## The band gap of films that contain indium and the choice of a candidate

This search covers 10 films that contain indium. The target is a band gap of 0.98 eV, within 0.06 eV, calculated with PBEsol in the unnamed code for one candidate at a time.

Values of mean nearest-neighbour distance from prior calculations are available for all candidates:

| candidate | crystal structure | film | mean nearest-neighbour distance (Å) |
|---|---|---|---|
| Al3InSb3As(11-20) | R3m | 4.3 Å | 2.6588 |
| Ga2In2Te5S(010) | Cm | 4.2 Å | 2.5520 |
| AlInCu2O4(10-10) | P-3m1 | 13.3 Å | 1.8806 |
| InIrSn(110) | – | 9 Å, Sn at the surface | 2.6932 |
| In2Ag(100) | I4/mcm | 10.2 Å | 2.8314 |
| Ga2InB2Sb5(11-20) | R3m | 4.1 Å | 2.3785 |
| Al2GaIn2P5(11-20) | R3m | 4.0 Å | 2.3368 |
| GaInSb2(010) | Cm | 5.7 Å | 2.9039 |
| Al2Ga3InSb6(010) | Cm | 6.6 Å | 2.6662 |
| InAgSe2(100) | P4/nmm | 7.9 Å | 2.5610 |

Earlier results for films that contain indium show that those with a larger mean nearest-neighbour distance mostly have a smaller band gap. This guides the choice of candidates.

For the first candidate, InAgSe2(100), the band gap is found to be 0.16 eV.

Since the result is too low, Ga2InB2Sb5(11-20) is chosen next for its smaller mean nearest-neighbour distance of 2.3785 Å. The result is 1.02 eV.

This lies within the tolerance of the target, and the crystal is the one looked for. The search ends after two runs.